We search among 11 crystals of space group Cmmm for one with a mean nearest-neighbour distance of 2.0868 Å. A difference of 0.0200 Å is allowed. Each candidate is calculated in turn with r2SCAN in VASP.

For each candidate we already know the mean atomic mass:

| candidate | mean atomic mass (u) |
|---|---|
| HfTiS4 | 59 |
| HfNb2Pb3O9 | 75 |
| CsScI4 | 114 |
| BaMn3O4 | 46 |
| Mg5ZnO6 | 24 |
| Ba3ZrSn2O9 | 59 |
| Hf3TiN4 | 80 |
| Zr3HfC4 | 63 |
| CsRbPt3S4 | 104 |
| AlW | 105 |
| HfTiW2O8 | 60 |

We choose the next candidate with a rule from earlier results. For crystals of space group Cmmm, the mean nearest-neighbour distance is mostly larger when the mean atomic mass is higher.

The search begins with Hf3TiN4, which gives 2.2247 Å. This is too high. So we pick a crystal with a lower mean atomic mass: Zr3HfC4, with 63 u. It gives 2.3399 Å. The rule of thumb did not work for Zr3HfC4. Its result lies further from the target. The mean atomic mass is only part of the story. We go on. As the result is too high, the search moves to a lower mean atomic mass, choosing BaMn3O4 (46 u). This gives 2.0686 Å. This crystal meets the target of 2.0868 Å. The search ends after three runs.